Which biaxial strain in the (001) plane brings the in-plane stress of HfTiCN (P4/mmm) to 12.04 GPa, give or take 1.00 GPa? The answer comes from PBEsol calculations in VASP. Results are available for -2, -1, +1 and +2 %, and nowhere in between.

A first calculation at +1 % yields 6.60 GPa. The value so far is too low. Since more stretching needs more tensile stress, the next run uses +2 %, which gives 12.36 GPa. With the target of 12.04 GPa met within the tolerance, the search ends.